Here it is shown how one of 13 crystals that contain lithium can be found with an effective electron mass within 0.010 mₑ of 0.725 mₑ. Each calculation is made with PBE in Elk and covers a single candidate. For the relaxation of the crystal structures, which was done before these calculations, PBEsol had been used.

Before the search is started, the known values of band gap for the candidates are listed, taken from earlier calculations.

| candidate | structure | band gap (eV) |
|---|---|---|
| Li2Te | antifluorite | 2.47 |
| Li3P | P6_3/mmc | 0.68 |
| Li2S | antifluorite | 3.37 |
| Li3As | Fm-3m | 1.19 |
| Na3LiH4 | Pm-3m | 3.59 |
| LiAlO2 | R-3m | 6.46 |
| NaLi3I4 | Pm-3m | 4.17 |
| Li3Sb | Fm-3m | 0.72 |
| Li3P | Fm-3m | 1.53 |
| LiAgS | half-Heusler | 0.56 |
| Li2Se | antifluorite | 2.95 |
| LiGaF4 | P-43m | 5.71 |
| Li3Bi | Fm-3m | 0.38 |

The choice of candidates can be guided by earlier results for crystals that contain lithium. In those, the effective electron mass was mostly larger when the band gap was larger.

1. First, Li3P (Fm-3m) is calculated, and a value of 0.446 mₑ is found.
2. The result lies below the target. For this reason LiGaF4 is taken next, as its band gap is larger (5.71 eV). A value of 0.723 mₑ is obtained.

This result lies within the tolerance, and the search among the crystals is stopped here after two runs.